There are 10 crystals that contain strontium. We need one with a maximum zone-centre phonon frequency without LO shift of 262 cm⁻¹ within 20 cm⁻¹. Each candidate is run separately with optB88-vdW in CP2K. Earlier calculations give the volume per atom of each candidate:

| candidate | structure | volume per atom (Å³) |
|---|---|---|
| SrPCl | I4mm | 29.371 |
| Sr2HfO4 | I4/mmm | 15.301 |
| SrSnO2 | P4mm | 17.966 |
| Sr2PCl | R-3m | 30.064 |
| SrAl2 | cubic Laves | 23.809 |
| Sr2TiO4 | I4/mmm | 13.874 |
| Sr2MoO4 | I4/mmm | 14.379 |
| SrRuN2 | P4/nmm | 14.691 |
| Sr2ZrO4 | I4/mmm | 15.786 |
| SrRu2O6 | P-31m | 13.887 |

Earlier results for crystals that contain strontium show that a larger volume per atom mostly goes with a lower maximum zone-centre phonon frequency without LO shift. This guides the choice.

First candidate: Sr2ZrO4. Its maximum zone-centre phonon frequency without LO shift is 601 cm⁻¹. Too high. Next is a crystal with a larger volume per atom: SrPCl, at 29.371 Å³. It gives 300 cm⁻¹. The result is above target. We move to a larger volume per atom and pick Sr2PCl (30.064 Å³). Result: 247 cm⁻¹. That matches the target of 262 cm⁻¹. This is the crystal sought.